Pressure required for a target density in HfTiO4 (I-4m2)

For HfTiO4 (I-4m2), the pressure is sought at which the density equals 6.855 g/cm³ to within 0.030 g/cm³. The runs are done with LDA in VASP 6.6.1. The available settings are limited to 0, 5, 10 and 20 GPa.

Starting at 0 GPa gives a value of 6.535 g/cm³. So far the value was too low. The next setting, 5 GPa, lies on the side indicated by the fact that pressure raises the density. Its result was 6.695 g/cm³. A linear estimate from the last two results puts the target near 10.0 GPa. The closest setting is 10 GPa, which gives 6.850 g/cm³. This meets the target of 6.855 g/cm³ within the tolerance, and the search stops after three runs.